**Screening of crystals with the Heusler structure that contain tin for a wanted lattice parameter a**

To identify which of 12 crystals with the Heusler structure that contain tin reaches a lattice parameter a of 6.5627 Å, within 0.0200 Å, the candidates are calculated in turn with PBEsol in GPAW. Each candidate is listed below with its mean atomic mass, known in advance.

\begin{tabular}{lr}
\hline
candidate & mean atomic mass (u) \\
\hline
NiCu2Sn & 76.1 \\
Ni2PtSn & 107.8 \\
LuNi2Sn & 102.8 \\
ZrNi2Sn & 81.8 \\
CoCu2Sn & 76.2 \\
ZrRu2Sn & 103.0 \\
ScPd2Sn & 94.1 \\
CdRh2Sn & 109.2 \\
MnNi2Sn & 72.8 \\
Au2PdSn & 154.8 \\
InNi2Sn & 87.7 \\
LiAg2Sn & 85.3 \\
\hline
\end{tabular}

Earlier results for crystals with the Heusler structure that contain tin indicate that a higher mean atomic mass mostly comes with a larger lattice parameter a, and the candidates are chosen with this in mind.

1. The first candidate is NiCu2Sn, for which a lattice parameter a of 5.9813 Å is obtained.
2. This is too low, so a crystal with a higher mean atomic mass is taken next: Au2PdSn, with 154.8 u. It gives 6.5565 Å.

The target is met by this crystal, so no further candidates are examined.